# Choosing from films with (11-20) faces on the basis of electron affinity

The task is to find, among 11 films with (11-20) faces, one with an electron affinity of 3.960 eV to within 0.040 eV. Candidates are calculated one by one with MS2 in GPAW 26.7.0. The crystal structures had previously been relaxed with PBE.

The table below lists the band gap for each candidate, taken from earlier calculations.

| candidate | crystal structure | film | band gap (eV) |
|---|---|---|---|
| AlGaPN(11-20) | R3m | 7.1 Å | 1.27 |
| GaP(11-20) | wurtzite | 5.8 Å | 1.39 |
| Li4IN(11-20) | R-3m | 3.9 Å | 1.62 |
| Cd2HgSeS2(11-20) | P3m1 | 4.3 Å | 1.90 |
| AlInAs2(11-20) | R3m | 8.4 Å | 1.43 |
| GaAlAs2(11-20) | R3m | 4.1 Å | 1.99 |
| B2PN(11-20) | R3m | 10.2 Å | 0.30 |
| GaAlP2(11-20) | P3m1 | 7.8 Å | 2.13 |
| AlB2P3(11-20) | P3m1 | 8.5 Å | 0.80 |
| GaInAs2(11-20) | R3m | 4.2 Å | 1.72 |
| GaInSbAs(11-20) | P3m1 | 4.4 Å | 1.62 |

Earlier results for films with (11-20) faces show that those with a larger band gap mostly have a smaller electron affinity. This guides the choice of candidate. The first candidate is GaAlP2(11-20), with an electron affinity of 3.845 eV. The result falls short of the target. The next candidate is therefore GaAlAs2(11-20), whose band gap is smaller at 1.99 eV, and it yields 3.681 eV. With GaAlAs2(11-20), the search moves away from the target despite the rule of thumb, indicating that more than the band gap matters. With the result below the target, GaInAs2(11-20) follows, having a band gap of 1.72 eV, which is smaller. Its result is 3.629 eV. The value for GaInAs2(11-20) departs from the target rather than approaching it, so the band gap is only a partial guide. With the result below the target, AlInAs2(11-20) follows, having a band gap of 1.43 eV, which is smaller. Its result is 3.952 eV. The result falls within the tolerance of the target, so this is the crystal being sought.